We search for the pressure that brings the change in volume per atom of AuSn (NiAs type) to −0.6 %. The tolerance is 0.1 %. All runs use PBE+D3(BJ) in CP2K. The settings available for runs are 0.5, 1, 1.5 and 2 GPa, and no others.

We start at 2 GPa. The result is −2.2 %. The first run sat at the edge of the available settings. Its value came out too low. All remaining candidates lie on one side, and 1.5 GPa is next. It yields −1.7 %. Drawing a straight line through the last two results gives about 0.40 GPa. The nearest setting we can use is 0.5 GPa. There the value is −0.6 %. This is within the tolerance of the target, −0.6 %. The search ends here, after three runs.